**The biaxial strain in the (0001) plane at which BN (P6_3/mmc) reaches a target minimum direct gap**

The aim is to find the biaxial strain in the (0001) plane that gives BN (P6_3/mmc) a minimum direct gap of 3.51 eV, to within 0.02 eV. We run calculations with LDA in FLEUR MaX-R8.1 to find it. The structures used here come from an earlier relaxation with r2SCAN+rVV10. The runs are limited to -4.5, -3, -1.5 and 0 %.

We start at -3 %. The result is 3.63 eV. The result is too high. One run is not enough to show the direction. So we also run at -4.5 %, which gives 3.74 eV.

We draw a straight line through the last two results. It meets the target at about -1.4 %. So we run at -1.5 %, the closest available setting, and get 3.51 eV. That is close enough to the target of 3.51 eV. The search stops here.